**Searching among crystals of four elements for a crystal with a prescribed extinction coefficient at 589 nm**

We search 13 crystals of four elements for a crystal with an extinction coefficient at 589 nm of 1.365, accepting deviations up to 0.070. Each candidate is calculated separately with PBEsol in VASP 6.6.1.

For each candidate, the band gap is already known from previous calculations, as the table shows.

| candidate | structure | band gap (eV) |
|---|---|---|
| Zn3Cd2TeS4 | R3m | 0.0 |
| Ba2TaBiO6 | R-3 | 2.4 |
| ZnIn2SnSb4 | Pmm2 | 0.0 |
| ZnIn2SnSb4 | Amm2 | 0.0 |
| BaHfSb2O8 | P-3m1 | 2.4 |
| Ba3AsPS8 | P3m1 | 1.1 |
| Ti2FeNiO6 | R3 | 0.0 |
| Li2TaBiO6 | R3 | 1.6 |
| AlGaTeS2 | Imm2 | 1.9 |
| Zr2TiMoN2 | Amm2 | 0.0 |
| Ba2TaAsO6 | Fm-3m | 2.2 |
| Mg2SiSnAs4 | I-4 | 1.0 |
| Mg3ZnSe2S2 | Pm | 2.2 |

Earlier results for crystals of four elements show that those with a larger band gap mostly have a lower extinction coefficient at 589 nm, and this guides the choice of the next candidate.

The first candidate is BaHfSb2O8, for which the extinction coefficient at 589 nm comes out as 0.000. This is too low, so the next candidate should have a smaller band gap. We choose Mg2SiSnAs4, whose band gap is 1.0 eV, and obtain 1.432. This lies within the tolerance around the target of 1.365, so this crystal is the one sought, found after two runs.